Tuning of Al3Ga2As5 (I-4m2) toward a target volume per atom by means of the biaxial strain in the (001) plane

Runs at different values of the biaxial strain in the (001) plane were performed with r2SCAN+D3(BJ) in VASP in order to bring the volume per atom of Al3Ga2As5 (I-4m2) to 22.124 Å³, within 0.040 Å³. Runs can be carried out at -1.6, -0.8, 0, +0.8 and +1.6 % and at no other settings.

The first calculation, at 0 %, gives 22.521 Å³. It is known that stretching a crystal usually gives it more volume. With the value so far too high, -0.8 % was therefore calculated next, giving 22.327 Å³.

The straight line through the two latest values crosses the target at roughly -1.64 %. Accordingly, -1.6 % is chosen as the nearest available setting, and 22.129 Å³ is obtained. Since the deviation from 22.124 Å³ is within the tolerance, this setting was accepted and the search was terminated after three runs.